Target density among crystals that contain phosphorus

Target: a density of 3.0 g/cm³ ± 0.3 g/cm³, sought among 9 crystals that contain phosphorus. Each candidate is a separate PBE calculation in CP2K. The candidates and their previously known mean atomic mass are listed here.

| candidate | structure | mean atomic mass (u) |
|---|---|---|
| AlGa5P5N | Cm | 45.4 |
| Ir2P | antifluorite | 138.5 |
| WP | rock salt | 107.4 |
| GaIn3AsP3 | Amm2 | 72.8 |
| Na3PSe2S2 | Fmm2 | 40.3 |
| CaCd2P2 | P-3m1 | 65.4 |
| In5As4P | I-4m2 | 90.5 |
| In3AsP2 | Imm2 | 80.2 |
| Ga4Sb2PN | R3m | 70.9 |

For crystals that contain phosphorus, earlier results link a higher mean atomic mass to a higher density in most cases, so candidates were chosen with this in mind.

Starting with GaIn3AsP3, the calculated density is 4.6 g/cm³. The value is above the target, so CaCd2P2 is chosen for its lower mean atomic mass of 65.4 u. Its result is 4.8 g/cm³. The rule of thumb fails for CaCd2P2: its result is further from the target than before. Mean atomic mass therefore cannot be the only factor, and the search continues. As the result exceeds the target, the next candidate has a lower mean atomic mass. AlGa5P5N (45.4 u) yields 3.9 g/cm³. With the result too high, the next choice is Na3PSe2S2, which has a lower mean atomic mass (40.3 u). The calculation gives 2.8 g/cm³. This crystal is therefore the one sought, and the search ends here.